# Which share of As replaced by P gives the target bulk modulus for AlAs (zinc blende)

The question was at which share of As replaced by P the bulk modulus of AlAs (zinc blende) reached 74.6 GPa, within 0.8 GPa. I answered it with calculations using PBE in GPAW 26.7.0. Runs were possible at 0, 25, 50, 75 and 100 % and at no other settings.

My first run was at 25 %. It gave 71.0 GPa.

The result fell short of the target, and I did not yet know which way to go, so I ran 0 % next to find out. It gave 67.5 GPa.

The last two runs, joined by a straight line, pointed to about 51 %. The closest setting I could use was 50 %, and it gave 74.8 GPa.

With that run inside the tolerance, the search was complete after three runs.